**Crystals of space group P6_3/mmc that contain nickel screened for a target elastic constant C33**

The goal is an elastic constant C33 of 307.64 GPa, within 10.00 GPa, and the candidates are 12 crystals of space group P6_3/mmc that contain nickel. Calculations with PET-OMat-S in UPET 0.3.1 are done for one candidate at a time. Previous calculations provide the formation energy for all candidates, summarised here.

| candidate | formation energy (eV/atom) |
|---|---|
| NiRuGe | -0.0674 |
| Nb2Co3Ni | -0.1462 |
| Nb2Al3Ni | -0.5061 |
| YAl3NiPd | -0.7283 |
| InCoNi | 0.1888 |
| SrNiS3 | -0.8481 |
| BaNiS3 | -0.9129 |
| Ni2Mo | -0.0203 |
| NiIrGe | -0.1281 |
| CeAl3NiPd | -0.6950 |
| CsNiCl3 | -1.3879 |
| NiPtGe | -0.2505 |

In earlier results for crystals of space group P6_3/mmc that contain nickel, the formation energy and the elastic constant C33 mostly rise together, so that a higher formation energy tends to mean a higher elastic constant C33. The candidates are picked with this in mind.

First, CsNiCl3 is calculated, giving 48.47 GPa. This is too low, so the next candidate has a higher formation energy: Nb2Co3Ni, whose formation energy is -0.1462 eV/atom. It gives 309.69 GPa. This is the crystal the search was looking for.